For Al3In4As4P3 (R3m), we want a strain normal to the plane of 0.936 % (within 0.090 %) and ask which biaxial strain in the (0001) plane gives it. Calculations with GFN1-xTB in tblite 0.8.0 were used to find out. Only the settings -1, -0.5, +0.5 and +1 % were possible for the runs.

We started at −0.5 % and got 0.453 %. Since a crystal that is stretched in a plane usually gets thinner across it and our value was too low, it made sense to try −1 % next. That run gave 0.874 %. We stopped here, since this result is within the tolerance. In total the search took two runs.